### Searching among crystals of space group Cmmm for a chosen formation energy

The search covers 10 crystals of space group Cmmm, with the goal of a formation energy of -1.54 eV/atom within 0.10 eV/atom. One candidate at a time is calculated with PBE, run in GPAW 26.7.0.

The mean atomic mass of each candidate is known beforehand and appears in the table below.

| candidate | mean atomic mass (u) |
|---|---|
| TaMoO4 | 56.82 |
| CaMgF4 | 23.40 |
| TaNbW12 | 177.14 |
| ZrTaMo | 122.71 |
| HfWO4 | 71.05 |
| In2Ag9Au | 116.45 |
| Ti2TaCrC4 | 47.09 |
| VSi | 39.51 |
| BaSrHf2O6 | 67.79 |
| BaLaAl8 | 49.21 |

In earlier results for crystals of space group Cmmm, candidates with a higher mean atomic mass have mostly had a higher formation energy. This is used here to narrow the choice.

The search starts with CaMgF4. Its calculated formation energy is -3.66 eV/atom. Since the last result is too low, In2Ag9Au is chosen next for its higher mean atomic mass of 116.45 u. The calculation gives -0.05 eV/atom. A straight line through the last two results puts the target at a mean atomic mass of about 78.04 u. Of the crystals left, HfWO4 comes nearest (71.05 u), and it gives -2.45 eV/atom. In total the search used three runs. By the results obtained and the rule that steered the choice of candidates, the crystal being sought should have a mean atomic mass somewhere between 71.05 u and 116.45 u. Since none of the remaining candidates lies in this range, the search ends without finding one. Among the results, HfWO4 came closest with -2.45 eV/atom.